In this section, the share of Ag replaced by Cd was sought at which the lattice parameter c of Ag2AuSn (P3m1) reached 9.440 Å to within 0.005 Å. The runs were made with LDA in SIESTA. Only the settings 0, 5.56, 12.5 and 25 % were open to calculation.

The search began at 25 %, where the value came out at 9.646 Å.

The first run used the extreme setting at one end of the available range, and its value was already too high. Only settings on one side of it could therefore bring the value down, and the next run used 5.56 %, which gave 9.455 Å.

Since the last step had moved toward the target without reaching it, the search went on to 0 %. This gave 9.443 Å.

Since the value was within the tolerance, the search concluded, having required three runs in all.